The aim is to find the biaxial strain in its plane that brings the film height of NbSe2 (single layer) to 3.329 Å, within 0.005 Å. We answer this with PBE in GPAW. The available settings are limited to -2.4, -1.2, 0, +1.2 and +2.4 %.

We start at 0 % and obtain 3.354 Å. This is too high, and a single run does not show which way to go, so we add a run at +1.2 %. It gives 3.327 Å. The search therefore ends after two runs, since the result falls within the tolerance. We interpolate between the calculated points and find that exactly 3.329 Å lies near +1.11 %.